Calculations with r2SCAN in VASP 6.6.1 were used to find the biaxial strain in the (001) plane at which the density of BaSr2Hf4PbO12 (I4/mmm) came to 8.32 g/cm³, to within 0.01 g/cm³. Runs were available for -0.5, 0, +0.5 and +1 %, and only for these.

At 0 %, the starting point, the result was 8.44 g/cm³.
The result up to this point was too high, and stretching a crystal usually lowers its density. The search accordingly moved to +0.5 %, where the value was 8.38 g/cm³.
A linear estimate from the last two runs put the target at about +1.00 %. The run was made at +1 %, the closest setting available, and gave 8.32 g/cm³.
The search ended here, since the result was within the tolerance.

Every run mentioned above appears in the table that follows, ordered as it was carried out.

| strain (%) | density (g/cm³) |
|---|---|
| 0 | 8.44 |
| 0.5 | 8.38 |
| 1 | 8.32 |